The in-plane stress of ZrTiSi2 (P2_1/m) is to reach -1.4 GPa, within 0.3 GPa, by a suitable choice of biaxial strain in the (100) plane. Calculations with PET-OMat-S in UPET find it. The available settings are limited to -1, -0.5, +0.5 and +1 %.

Run 1, at +0.5 %, gives 1.4 GPa.

With the value too high and given that more stretching needs more tensile stress, the search moves to -1 %. Result: -3.1 GPa.

A straight line through the last two runs reaches the target at about -0.43 %. The nearest available setting is -0.5 %, which gives -1.5 GPa.

The result meets the target -1.4 GPa within the tolerance, so no further run is needed.